The pressure that gives Si2GeSn3N8 (Pm) a chosen band gap

For Si2GeSn3N8 (Pm), the aim is to locate the pressure at which the band gap equals 1.317 eV within 0.006 eV. The runs below were done with PBEsol in VASP 6.6.1. Calculations for this entry are available only at 0, 2, 4 and 6 GPa.

At 0 GPa, the starting point, the calculation yields 1.198 eV. The opening run sat at the end of the available range and fell short of the target. Only one direction is left to try, so 4 GPa follows, with a result of 1.282 eV. A linear estimate from the last two results puts the target near 5.7 GPa, so the next run is at 6 GPa, the closest setting available, and gives 1.315 eV. The result lies within the allowed deviation from the target, so the search ends after three runs.